Goal: find which of 11 crystals that contain selenium has a heat capacity at 300 K of 25.23 J/(K·mol of atoms), within 0.07 J/(K·mol of atoms). The heat capacity at 300 K is calculated for one candidate at a time with PET-OMAD-S in UPET.

The table gives the mean atomic mass of each candidate, known in advance.

| candidate | mean atomic mass (u) |
|---|---|
| ZnGa2Se4 (I-4) | 74.4 |
| ZnHgSe2 (R3m) | 106.0 |
| Tl2Bi2TeSe3 (Cm) | 148.9 |
| ZnCd3Se4 (Cm) | 89.8 |
| CdPbTeSe (R3m) | 131.5 |
| Na4SeS (P4/mmm) | 33.8 |
| Cd3SnSe4 (P4/mmm) | 96.5 |
| K2Li2SeS (Imma) | 33.9 |
| NbCu3Se4 (P-43m) | 74.9 |
| NaNbSe2 (P6_3/mmc) | 68.5 |
| Zn2TeSe (P-4m2) | 84.3 |

In crystals that contain selenium, mean atomic mass is a useful guide, since earlier results mostly pair a higher mean atomic mass with a higher heat capacity at 300 K.

The first candidate is NaNbSe2. Its heat capacity at 300 K comes out as 23.72 J/(K·mol of atoms). To raise the result, the next crystal has a higher mean atomic mass: CdPbTeSe, at 131.5 u. Its calculation gives 26.97 J/(K·mol of atoms). Following a straight line through the last two results, a mean atomic mass of about 97.8 u should fit. Cd3SnSe4, with 96.5 u, is the nearest remaining and gives 25.22 J/(K·mol of atoms). The search ends here, with this crystal as the answer.